Among 11 crystals that contain gallium, which reaches a mean nearest-neighbour distance of 2.88 Å to within 0.04 Å? Calculations with VASP at the PBE level, one crystal at a time, decide it. Known values of the mean atomic mass for the candidates:

| candidate | structure | mean atomic mass (u) |
|---|---|---|
| GaIn3Te4 | Cmcm | 115.57 |
| Ga6Si2B | P-62m | 53.92 |
| Al2GaBN4 | Cm | 23.82 |
| GaIn4As4N | I4mm | 84.27 |
| Ga4N | Pm-3m | 58.58 |
| Al2Ga2Sb3As | Cm | 79.20 |
| Ga3SbAsP3 | Cm | 62.35 |
| Al2Ga2Sb3As | C2 | 79.20 |
| Ga2InAsP2 | I-4m2 | 65.19 |
| Al2Ga3BN6 | P3m1 | 29.83 |
| Li6GaIn5 | P3m1 | 57.12 |

For crystals that contain gallium, earlier results mostly pair a higher mean atomic mass with a larger mean nearest-neighbour distance, and this guides the search. We start with Al2Ga2Sb3As (Cm), which gives 2.60 Å. Since the value is too low, we pick GaIn4As4N with its higher mean atomic mass (84.27 u) and obtain 2.54 Å. The result for GaIn4As4N moved away from the target, against the rule of thumb, so the mean atomic mass is not all that counts. The search continues. Since the value is too low, we pick GaIn3Te4 with its higher mean atomic mass (115.57 u) and obtain 2.90 Å. That is within tolerance. This crystal is the one looked for, and the search ends.